# Finding the strain along [1-100] under uniaxial stress that gives CuAuSn2 (P-3m1) a chosen volume per atom

Our question: at what strain along [1-100] under uniaxial stress does the volume per atom of CuAuSn2 (P-3m1) reach 21.458 Å³, within 0.006 Å³? We answer it with PBE calculations in VASP. Our choice is limited to -1.5, -0.75, 0, +0.75 and +1.5 %. Any other setting is outside what we can compute.

First try: +1.5 %. This gives 21.515 Å³.

We are too high at the moment. Recall that stretching a crystal usually gives it more volume. This points us to +0.75 %, which gives 21.478 Å³.

Fit a straight line to the last two points. The target falls at roughly +0.34 %. So we run at 0 %, the nearest setting. We get 21.455 Å³.

This is within the tolerance, and the search ends. In total we made three runs.